**Screening crystals that contain germanium for effective hole mass**

This section identifies which of 12 crystals that contain germanium has an effective hole mass of 1.5 mₑ, within 0.1 mₑ. The effective hole mass is calculated for one candidate at a time with LAK in VASP. All structures had been relaxed with PBEsol prior to the calculations reported here.

Values of minimum direct gap for the candidates, obtained in earlier calculations, are collected in the table below.

```
candidate           minimum direct gap (eV)
HfGeO4 (Cmmm)                          2.46
Ti2GeO6 (C222)                         4.45
Ti5Pt5Si2Ge3 (R3m)                     1.60
Cs2Ge2I3Br3 (Cm)                       0.52
HfSi2GeO8 (I-4m2)                      2.49
Zr3GeO8 (P-4m2)                        1.75
HgGeSe2 (Pmn2_1)                       0.84
Rb2Ge2I3Br3 (Cm)                       0.46
Mg2GeSnO6 (R3)                         4.37
Tl2Ge2I3Br3 (Cm)                       0.53
SiGe3 (P-4m2)                          1.23
ZrTiGe2O6 (P4mm)                       3.15
```

For crystals that contain germanium, previous results show a larger effective hole mass in most cases where the minimum direct gap is larger. This relation directs the search. Calculated first, HfGeO4 has an effective hole mass of 1.7 mₑ. This is too high, so a crystal with a smaller minimum direct gap is taken next: Ti5Pt5Si2Ge3, whose minimum direct gap is 1.60 eV. It gives 0.6 mₑ. A result below the target calls for a crystal with a larger minimum direct gap. The next candidate, Zr3GeO8 (1.75 eV), gives 1.4 mₑ. This crystal is therefore the one sought, and the search ends.